The aim is to set the biaxial strain in the (100) plane so that PtSnS4 (P2/m) reaches a minimum direct gap of 1.026 eV, to within 0.030 eV. Calculations with r2SCAN+rVV10 in VASP are used for this. The calculations used structures already relaxed with a different method, PBE+D3(BJ). The available settings are -2, -1, 0, +1 and +2 %. No others can be run.

At +1 %, the starting point, the value is 1.153 eV. That is too high. One run cannot show which way to go, so we try a second setting, at +2 %. It gives 1.014 eV. That is close enough to 1.026 eV. The search stops after two runs.